Finding the right biaxial strain in the (0001) plane for a chosen volume per atom in Cd5PbSe6 (P3m1)

At which biaxial strain in the (0001) plane does the volume per atom of Cd5PbSe6 (P3m1) reach 31.859 Å³, within 0.060 Å³? Calculations with PBE in VASP can answer this. Runs were possible at a fixed set of settings only. These were -1.2, 0, +1.2 and +2.4 %.

A first calculation at 0 % gives 31.416 Å³.

It is known that stretching a crystal usually gives it more volume. With the value too low, the search turns to +1.2 %. The result there is 31.836 Å³. The value is within the tolerance. No further runs are needed.